Finding the pressure at which LiAlSi (half-Heusler) reaches a target band gap

For LiAlSi (half-Heusler), the pressure is sought at which the band gap comes to 0.529 eV, with a tolerance of 0.010 eV. Each run is an HSE06 calculation in PySCF. All calculations start from structures relaxed beforehand with r2SCAN. Calculations are available only at 0, 2.5, 5, 7.5 and 10 GPa.

A first calculation at 0 GPa yields 0.713 eV. A value that is too high at the extreme setting of the range leaves only one direction open. The search continued with 2.5 GPa and obtained 0.647 eV. A linear estimate from the last two runs places the target near 7.0 GPa. The closest setting that can be used is 7.5 GPa, and it yields 0.528 eV. This meets the target 0.529 eV within the tolerance, and no further run is needed.